I searched for the biaxial strain in the (001) plane that gives MnPt3O8 (C2/m) a volume per atom of 10.993 Å³, accepting a deviation of 0.010 Å³. All runs used MACE-MPA-0 with MACE. It should be said that the calculations are restricted to -1.5, -0.75, 0, +0.75 and +1.5 %.

At 0 %, the calculation gives 11.144 Å³. At this point the result is too high. It is known that stretching a crystal usually gives it more volume, so the search moves to -0.75 %. This gives 11.072 Å³.

Linearly, the target would be reached at about -1.57 %. The nearest setting available is -1.5 %, and it yields 10.999 Å³. That is close enough to the target of 10.993 Å³, and the search concludes after three runs.